Strain along [110] under uniaxial stress as a control parameter for the density of BaO2 (I4/mmm)

The aim here is to find the strain along [110] under uniaxial stress at which the density of BaO2 (I4/mmm) equals 5.35 g/cm³ to within 0.01 g/cm³. The calculations use CHGNet 0.3.0 as implemented in the chgnet package. Calculations are available only at -1.5, -0.75, 0, +0.75 and +1.5 %.

Beginning at 0 %, the calculation returns 5.39 g/cm³. So far the value is too high. It is known that stretching a crystal usually lowers its density. The next run accordingly used +1.5 % and obtained 5.35 g/cm³. This lies within the tolerance, and the search ends after two runs.